# Finding the pressure that gives Sb (R-3m) the wanted elastic constant C11

For Sb (R-3m), we look for the pressure at which the elastic constant C11 comes to 105 GPa, allowing 1 GPa either way. We use PBEsol in VASP 6.6.1 for each calculation. Only the settings 0, 0.5, 1 and 2 GPa can be used for the runs, so we have to pick from this list.

The calculation at 0 GPa comes first and gives 100 GPa.

Here is what we know so far: the first run used the end of the range, and its value is too low. The remaining settings all lie on one side of it. Trying 0.5 GPa next, we get 103 GPa.

With a straight line through the two latest results, we expect the target near 0.83 GPa. The nearest setting we have is 1 GPa, and there we get 106 GPa.

That is close enough to the target of 105 GPa, so the search stops here after three runs.